Tuning the density of AuSn (NiAs type) through the pressure

At which pressure does AuSn (NiAs type) reach a density of 11.162 g/cm³, within 0.010 g/cm³? This is answered with PBE calculations in ABINIT. Only the settings 0, 0.5, 1, 1.5 and 2 GPa are available for calculation.

Run 1 is at 0.5 GPa and gives 11.018 g/cm³. The last result was too low. The relevant physical fact is that pressure raises the density. Accordingly, 1.5 GPa was chosen next. This run gave 11.162 g/cm³. The deviation from 11.162 g/cm³ is within the tolerance. In total, the search took two runs.